This memo tracks a search on ZrO2 (I4_1/amd). The strain along [001] under uniaxial stress is varied until the volume per atom is 14.340 Å³ within 0.010 Å³. All runs use WC in ABINIT 10.8.3. Runs are possible at -1.5, 0, +1.5 and +3 % only.

Start at 0 %. Result: 14.194 Å³. The value so far is too low. Since stretching a crystal usually gives it more volume, the next setting is +3 %. It gives 14.338 Å³. The target was 14.340 Å³. This result is within the tolerance, so the search stops.